## Searching among point defects in crystals that contain molybdenum for a chosen change in volume per atom

We now ask which of 14 point defects in crystals that contain molybdenum has a change in volume per atom of -0.93 %, within 0.10 %. The change in volume per atom is calculated with PBE+D3(BJ) in VASP 6.6.1, one candidate at a time.

From earlier calculations, the distance to the site's neighbours of each candidate is already known. The values are listed below.

| candidate | crystal structure | defect | mean distance to neighbours (Å) |
|---|---|---|---|
| WMo3Se5S3 | P3m1 | 11.1% N | 2.02 |
| TaMoSe4 | P-6m2 | Cl-doped, cell of 24 atoms | 2.56 |
| ReMo2S6 | Cm | 4.17% P | 2.43 |
| ReMoS4 | C2/m | Se-doped, cell of 24 atoms | 2.54 |
| W3MoSe2S6 | Pm | Br-doped, cell of 24 atoms | 2.66 |
| ReMo3S8 | Pmm2 | As-doped, cell of 24 atoms | 2.54 |
| VW2MoS8 | P3m1 | 3.12% Sb | 2.77 |
| NbW2MoSe8 | P-6m2 | As-doped, cell of 36 atoms | 2.55 |
| MoSnS4 | P-6m2 | V-doped, cell of 24 atoms | 2.41 |
| MoSnSe4 | P-6m2 | As-doped, cell of 24 atoms | 2.60 |
| MoSe2 | P6_3/mmc | In-doped, cell of 24 atoms | 2.69 |
| Mo4TeSe5S2 | P3m1 | N-doped, cell of 36 atoms | 2.01 |
| VMoS4 | P-6m2 | Cr-doped, cell of 24 atoms | 2.31 |
| WMoSeS3 | P3m1 | Ta-doped, cell of 24 atoms | 2.44 |

Earlier results for point defects in crystals that contain molybdenum show that those with a larger distance to the site's neighbours mostly have a larger change in volume per atom. We use this to guide the choice of candidates.

We start the search with VW2MoS8 with 3.12% Sb and obtain 1.11 %. This is too high, so we turn to a crystal with a smaller distance to the site's neighbours: ReMo2S6 with 4.17% P, whose distance to the site's neighbours is 2.43 Å. It gives -0.01 %. That lies above the target, so we look for a smaller distance to the site's neighbours. The choice is Cr-doped VMoS4, whose distance to the site's neighbours is 2.31 Å, and the result is -1.08 %. From a linear estimate based on the last two runs, the target should lie at a distance to the site's neighbours near 2.33 Å. The closest candidate left is V-doped MoSnS4, with 2.41 Å. Its result is -0.92 %. Since this falls within the tolerance, this crystal is the answer, found after four runs.